From a set of 12 crystals of space group P6/mmm, a crystal with a maximum zone-centre phonon frequency without LO shift of 492.30 cm⁻¹ is sought, with a tolerance of 20.00 cm⁻¹. The maximum zone-centre phonon frequency without LO shift is computed for one candidate at a time using PBEsol in the unnamed code.

Each candidate is listed below together with its mean atomic mass, which is already known.

| candidate | mean atomic mass (u) |
|---|---|
| Ti4Al3 | 38.9 |
| SrCu5 | 67.6 |
| SrPt6B2 | 142.2 |
| LaTiAl4 | 49.1 |
| HfB2 | 66.7 |
| SrGa2Pt3 | 135.4 |
| LaAg2 | 118.2 |
| TiGa2 | 62.4 |
| SrSi2 | 47.9 |
| LaIr5 | 183.3 |
| PdC6 | 25.5 |
| YB2 | 36.8 |

The selection of candidates is guided by earlier results for crystals of space group P6/mmm, in which a higher mean atomic mass mostly goes with a lower maximum zone-centre phonon frequency without LO shift.

For SrCu5, the first crystal considered, the calculation gives 256.07 cm⁻¹. Being below the target, this result points to a crystal with a lower mean atomic mass. YB2, whose mean atomic mass is 36.8 u, gives 624.19 cm⁻¹. From the last two results, a linear estimate indicates a mean atomic mass of approximately 47.8 u. The next candidate is therefore SrSi2 (47.9 u), with the result 417.00 cm⁻¹. A straight line through the last two results places the target at a mean atomic mass of about 43.9 u. Of the remaining candidates, Ti4Al3 comes closest, at 38.9 u, and gives 499.73 cm⁻¹. With this result the search is complete after four runs. The crystal matches 492.30 cm⁻¹ within the tolerance.